# Volume per atom across crystals of three elements: a search for a target value

Which of 12 crystals of three elements has a volume per atom of 14.026 Å³, within 0.900 Å³? We calculate the volume per atom candidate by candidate with r2SCAN+rVV10 in the unnamed code. The following table gives the known mean atomic mass of each candidate:

| candidate | structure | mean atomic mass (u) |
|---|---|---|
| KScS2 | P4/nmm | 37 |
| ZrPbI6 | P4/mmm | 132 |
| Cs2TlF3 | P-6m2 | 88 |
| LaTlS2 | P4/mmm | 102 |
| ZrSnI6 | R-3 | 121 |
| RhAsBr6 | P4/mmm | 82 |
| BaTeH6 | R-3 | 34 |
| Al2GaN3 | Imm2 | 28 |
| K2NiF4 | I4/mmm | 30 |
| Bi2Te2Se | R-3m | 150 |
| SrSiH6 | P4/mmm | 15 |
| InAlSb2 | P6_3/mmc | 96 |

Earlier results for crystals of three elements show that those with a higher mean atomic mass mostly have a larger volume per atom. This guides the choice of the next candidate. For Cs2TlF3, the first candidate, we obtain a volume per atom of 24.904 Å³. To lower the result, we pick KScS2, whose mean atomic mass is lower at 37 u. The calculation gives 23.028 Å³. Since the result is too high, we go to a lower mean atomic mass: SrSiH6, at 15 u, gives 7.877 Å³. A straight line through the two latest results points to a mean atomic mass near 24 u. Of the candidates left, Al2GaN3 (28 u) fits best. It gives 10.686 Å³. The last two results define a line that meets the target at a mean atomic mass of roughly 43 u. We choose BaTeH6, with 34 u, and get 13.879 Å³. The value meets the target of 14.026 Å³ within the tolerance, so this crystal is the one we want.